Which pressure gives ScGe3BiTe6 (R3m) a lattice parameter c of 62.57 Å? The tolerance is 0.20 Å. Runs with rev-vdW-DF2 in VASP settle this. Only the settings 0, 2, 4 and 6 GPa are available for runs.

A first calculation at 0 GPa yields 64.32 Å. The value so far is too high. It is known that pressure usually shortens the lattice parameters. The next setting is chosen on the side this points to. That setting is 4 GPa. It gives 61.62 Å.

A straight line through the last two runs reaches the target at about 2.6 GPa. The nearest available setting is 2 GPa. It gives 62.62 Å. This value counts as a match for the target of 62.57 Å. The search ends here.

The following table records each run described above, from first to last.

<table>
<tr><th>pressure (GPa)</th><th>c (Å)</th></tr>
<tr><td>0</td><td>64.32</td></tr>
<tr><td>4</td><td>61.62</td></tr>
<tr><td>2</td><td>62.62</td></tr>
</table>